**Finding the biaxial strain in its plane that gives SnSe (single layer) the wanted band gap**

Using HSEsol in VASP, we look for the biaxial strain in its plane at which the band gap of SnSe (single layer) equals 1.517 eV to within 0.010 eV. Each crystal structure was first relaxed with PBE, and the calculations started from these geometries. Keep in mind that calculations are available only at 0, +0.75, +1.5 and +2.25 %, so the answer has to be one of these settings.

Starting at 0 %, we find 1.311 eV. A value that is too low at an extreme setting leaves only one direction open. Accordingly, +0.75 % was examined next, and it gave 1.393 eV.

The last step went the right way but not far enough, so we go further, to +2.25 %. This gives 1.522 eV. The answer is +2.25 %: the result there, 1.522 eV, meets the target. In total, three runs were needed. The exact target of 1.517 eV would lie at about +2.192 %, according to an interpolation between the runs.